## Screening crystals that contain lutetium for a prescribed bulk modulus

The aim is to find, among 9 crystals that contain lutetium, a crystal whose bulk modulus equals 101.4 GPa to within 4.0 GPa. Candidates are evaluated successively by PET-OMAD-S calculations with UPET 0.3.1.

Previously calculated values of the mean nearest-neighbour distance are available for all candidates and are reported in the table that follows.

```
candidate              mean nearest-neighbour distance (Å)
LuY2B6 (R-3m)                                        2.120
Lu2Al3In3 (Pmm2)                                     2.966
LuMg (CsCl type)                                     3.173
Lu2YB6 (R-3m)                                        2.105
LuMgAlC2 (P-4m2)                                     2.221
LuScBiSb (R3m)                                       2.952
Lu3ScAu4Sn4 (P-43m)                                  2.815
LuPtSb (half-Heusler)                                2.797
LuAl2 (cubic Laves)                                  2.869
```

Among crystals that contain lutetium, previous calculations indicate that a larger mean nearest-neighbour distance generally accompanies a lower bulk modulus, and the selection is made accordingly.

The first candidate is Lu2YB6, with a calculated bulk modulus of 205.6 GPa. The value lies above the target. The next candidate, Lu2Al3In3, has a larger mean nearest-neighbour distance of 2.966 Å and gives 69.2 GPa. From a straight line through the last two results, a mean nearest-neighbour distance of about 2.763 Å is expected to meet the target. The remaining candidate nearest to this is LuPtSb, at 2.797 Å, giving 101.6 GPa. With this result, the desired crystal has been found after three runs in total.